# Tuning the minimum direct gap of Ga6As5P (Cm) by biaxial strain in the (001) plane

Goal: find the biaxial strain in the (001) plane that brings the minimum direct gap of Ga6As5P (Cm) to 0.475 eV within 0.007 eV, using PBE calculations in Quantum ESPRESSO 7.5. I can run the calculation at -2.25, -1.5, -0.75 and 0 % and at no other setting.

My first setting was 0 %, which gives 0.364 eV. I began at one end of the available settings. The value was too low, so the only settings left to try were on one side, and I continued with -0.75 %. It gave 0.424 eV. A linear estimate from the last two points puts the target near -1.39 %. I ran the closest setting, -1.5 %, and got 0.474 eV. That meets the target within tolerance. I ended the search after three runs.